Which of 13 crystals that contain sulfur has a density of 5.954 g/cm³, within 0.100 g/cm³? We calculate the density for one candidate at a time with PET-OMat-S in UPET 0.3.1. Each candidate's mean atomic mass is known in advance, as the following table shows.

| candidate | mean atomic mass (u) |
|---|---|
| VCu3Se3S (R3m) | 63.82 |
| MgZnSeS (P3m1) | 50.18 |
| Hg3TeSeS (P3m1) | 140.07 |
| SrS3 (Aea2) | 45.95 |
| K4Cd2CS2 (P4/mmm) | 50.82 |
| Cd3HgSeS3 (P3m1) | 89.12 |
| Ba2CeMoS6 (P4/mmm) | 70.31 |
| ZnAlSbS (R3m) | 61.55 |
| CdSO4 (Pmn2_1) | 34.74 |
| Sn4TeSe2S5 (Cm) | 76.72 |
| Mg2Cd4Te3S3 (P3m1) | 81.44 |
| Mg3Hg3SeS5 (P3m1) | 76.16 |
| HfSnS4 (Imma) | 70.91 |

Earlier work on crystals that contain sulfur suggests a helpful rule for them: where the mean atomic mass is higher, the density is mostly higher as well. This guides the choice.

1. First up is K4Cd2CS2, which gives 2.994 g/cm³.
2. The last result is too low, which points to a crystal with a higher mean atomic mass. For Cd3HgSeS3, with 89.12 u, we get 5.424 g/cm³.
3. The value falls short, so we move to Hg3TeSeS, with a higher mean atomic mass of 140.07 u, and obtain 7.379 g/cm³.

Taken together, the results and the rule behind the search suggest that the wanted crystal has a mean atomic mass somewhere between 89.12 u and 140.07 u. Among the candidates not yet tried, there is none in that range, and so the search closes without a match. Of everything computed, Cd3HgSeS3's 5.424 g/cm³ came nearest.